A crystal with a Debye temperature of 214.46 K (tolerance 4.00 K) is sought among 10 crystals that contain caesium. Each candidate is calculated in turn, using PBEsol in VASP 6.6.1. The candidates are listed with their known mean atomic masses:

```
candidate,mean atomic mass (u)
Cs2LiGaH4F2 (C2/m),38.45
Cs2Rb2Br2O (I4/mmm),87.51
Cs2ReCl6 (Fm-3m),73.86
CsAuCl3 (I4/mmm),87.25
Cs2SnBr4Cl2 (I4/mmm),86.12
CsLiS (P4/nmm),57.30
Cs2S3 (Cmc2_1),72.40
CsBi (P4/mmm),170.94
Cs2PdF6 (Fm-3m),54.03
Cs2AgAsCl6 (P4/mmm),66.13
```

Earlier results for crystals that contain caesium show that those with a higher mean atomic mass mostly have a lower Debye temperature. This trend, which holds for crystals that contain caesium, was used to guide the choice.

Starting with Cs2LiGaH4F2, a Debye temperature of 238.33 K is obtained.

Above target, hence a candidate with a higher mean atomic mass: CsLiS (mean atomic mass 57.30 u) gives 224.99 K.

From a straight line through the latest two points, a mean atomic mass of about 72.18 u is expected. Cs2S3 (72.40 u) is calculated next: 138.70 K.

Too low. Next is Cs2AgAsCl6, whose mean atomic mass is lower (66.13 u). Result: 213.10 K.

This result meets the target of 214.46 K, so the crystal sought has been found, after four runs.